This search looks among 16 crystals of space group C2 for a volume per atom of 18.72 Å³ within 0.90 Å³. Each candidate is calculated in turn with PET-MAD-S 1.6 in UPET.

Known values of mean atomic mass for the candidates are collected below.

```
candidate      mean atomic mass (u)
ZrTiSi3Ge                     49.33
Na3LiNb4O12                   31.98
Ga4As3F3                      56.07
Al4N3F3                       20.69
Ta3Si5Ge                      83.99
AlIn4As3P2                    77.30
ZnCu3SiSn3P8                  55.50
Mg4CdHg5Te10                 124.43
Al2In2SeS5                    52.29
GeCO4                         24.77
Mg2ZnCd2HgTe6                108.75
Si5Sn7                        80.95
Ta2Nb2PN3                     77.59
Al2Ga2SbAs3                   67.49
Al3In2As5                     68.52
GeSnO4                        42.56
```

Among crystals of space group C2, a higher mean atomic mass has mostly gone with a larger volume per atom in earlier results, and the choice here follows this. The search begins with Mg2ZnCd2HgTe6, which gives 33.51 Å³. Too high. Next is Al2In2SeS5, whose mean atomic mass of 52.29 u is lower, with a result of 20.27 Å³. Next, GeSnO4 is chosen, since its mean atomic mass of 42.56 u lies nearest to the 45.68 u given by a straight line through the last two results. It gives 18.72 Å³. That matches 18.72 Å³ closely enough, so the search stops after three runs.